The question addressed was at what pressure the effective electron mass of CaCl2 (rutile) would be 0.85 mₑ, with a tolerance of 0.01 mₑ. It was answered by a series of WC calculations in FLEUR MaX-R8.1. Structural relaxation had been carried out separately, with r2SCAN, prior to these calculations. No settings other than 0, 1.5, 3 and 6 GPa could be used for the runs.

At 0 GPa, the initial calculation yielded 0.92 mₑ.

Because the opening run sat at an extreme of the range and its result exceeded the target, the search continued from the one side left open. Setting 3 GPa was tried next and yielded 0.85 mₑ.

This value satisfied the tolerance set for the target, and the search finished after two runs in total.